At which biaxial strain in the (100) plane does the mean nearest-neighbour distance of Zn2TeSe (P-4m2) reach 2.5083 Å, within 0.0009 Å? Runs with PBEsol in GPAW answer this. Only the settings -0.5, 0, +0.5 and +1 % are available for calculation, and no values in between can be run.

A first run at 0 % yields 2.5026 Å.

It is known that stretching a crystal usually moves its atoms apart. Because the current value is too low, the next run used +0.5 % and obtained 2.5068 Å.

Right direction, too small a step. The next run, at +1 %, gives 2.5111 Å.

No setting reaches the target. The neighbouring settings +0.5 % and +1 % bracket 2.5083 Å, but neither result is within the tolerance. The closer one is +0.5 %, at 2.5068 Å, and a straight line between the two results would reach the target at about +0.67 %.

The following table gathers these runs in the order in which they were made.

| strain (%) | mean nearest-neighbour distance (Å) |
|---|---|
| 0 | 2.5026 |
| 0.5 | 2.5068 |
| 1 | 2.5111 |